# Screening crystals that contain germanium for a target shear modulus

The task is to find, among 9 crystals that contain germanium, a crystal whose shear modulus is 63.5 GPa within 3.0 GPa. Each candidate is computed in turn with LDA in VASP. Here are the candidates together with their formation energy, taken from earlier calculations.

```
candidate              formation energy (eV/atom)
Si5GeSn2 (Pm)                               0.129
SiGeSe2S2 (C2)                             -0.430
SiGeS4 (P-4m2)                             -0.528
Ba6GeSnO2 (Fm-3m)                          -1.572
ZrHfGe2O8 (I-4m2)                          -2.987
Hf2GeSnO8 (Immm)                           -2.969
SiGeSnN4 (P2_1/m)                          -0.550
HfPtGe (half-Heusler)                      -1.015
TiPtGe (half-Heusler)                      -0.907
```

Since earlier results for crystals that contain germanium show that a higher formation energy mostly comes with a lower shear modulus, the formation energy serves as a guide.

1. For Si5GeSn2, the first candidate, the result is 40.5 GPa.
2. As the value falls short of the target, the next candidate should have a lower formation energy. This is SiGeSnN4, at -0.550 eV/atom, which gives 61.5 GPa.

Here we have found the crystal in question, and no further run is needed.